**Adjusting the biaxial strain in the (100) plane to set the volume per atom of Mn3Pt (P-4m2)**

The question was at which biaxial strain in the (100) plane the volume per atom of Mn3Pt (P-4m2) would reach 12.818 Å³, within 0.030 Å³. Calculations with PBEsol in VASP were used to answer it. No settings other than 0, +1.5, +3 and +4.5 % could be used for the runs.

Starting at 0 %, the calculation gave 12.584 Å³.

The current result was too low. As stretching a crystal usually gives it more volume, the setting was moved to +3 %, where the value came out at 13.015 Å³.

The last two runs, joined by a straight line, pointed to about +1.6 %. The next run was therefore made at +1.5 %, the nearest setting available, and gave 12.817 Å³.

The result was therefore close enough to the target of 12.818 Å³, and no further runs were made.